A maximum atomic spin moment of 0.86 μB, within 0.08 μB, is the target of this search among 14 films with (10-10) faces. For each candidate, the maximum atomic spin moment is obtained from a separate PBEsol calculation in VASP.

Values of density of states near the Fermi level from earlier calculations are given for each candidate in the following table.

| candidate | crystal structure | film | DOS within 0.2 eV of the Fermi level (states/eV per atom) |
|---|---|---|---|
| Ti2Cr2Sb3P(10-10) | – | 14 Å, P at the surface | 0.6 |
| Co(10-10) | hcp | 6.4 Å | 0.9 |
| V3AsP2(10-10) | – | 8 Å, As at the surface | 0.9 |
| Cr3Fe4Ni2(10-10) | – | 10 Å, Ni at the surface | 1.3 |
| FeSb(10-10) | NiAs type | 6.8 Å | 1.6 |
| CrPdSbAs(10-10) | – | 7 Å, As at the surface | 0.6 |
| NiPt(10-10) | R-3m | 3.9 Å | 1.8 |
| MnInCu4(10-10) | P6_3mc | 12.7 Å | 0.4 |
| VSe(10-10) | NiAs type | 15.8 Å | 1.1 |
| Al2Co3Cu3(10-10) | R-3m | 3.5 Å | 0.8 |
| FeRu4(10-10) | – | 12 Å, Fe at the surface | 1.1 |
| FeSe(10-10) | NiAs type | 9.7 Å | 1.1 |
| CrPtTe4(10-10) | P-3m1 | 10.3 Å | 0.6 |
| CoAg(10-10) | NiAs type | 6.9 Å | 0.9 |

Among films with (10-10) faces, earlier results show that the maximum atomic spin moment is mostly smaller where the density of states near the Fermi level is higher. The candidates are chosen with this in mind.

1. As the first candidate, Ti2Cr2Sb3P(10-10) is calculated, and its maximum atomic spin moment comes out as 2.71 μB.
2. The last result exceeds the target. A candidate with a higher density of states near the Fermi level is therefore calculated: Cr3Fe4Ni2(10-10) (1.3 states/eV per atom), which yields 1.99 μB.
3. A higher density of states near the Fermi level is sought in the next candidate because the last result lies above the target. This leads to NiPt(10-10), with 1.8 states/eV per atom, which gives 0.88 μB.

This crystal is therefore accepted as the one looked for, and the search is concluded.